## Log: maximum zone-centre phonon frequency without LO shift of WS2 (single layer) as a function of biaxial strain in its plane

Target for WS2 (single layer): a maximum zone-centre phonon frequency without LO shift of 442.5 cm⁻¹, within 0.5 cm⁻¹. I change the biaxial strain in its plane and calculate each setting with r2SCAN in VASP. My runs have to be done at one of -1, -0.5, 0, +0.5 and +1 %.

Run 1 at 0 %: 437.3 cm⁻¹. The value is below the target. To find out which way to move, I ran +1 %, which gives 432.0 cm⁻¹.

The linear estimate from the last two runs is about -0.98 %. I used -1 %, the closest setting, and got 442.4 cm⁻¹. Good enough: the result is within tolerance, and I made three runs in total.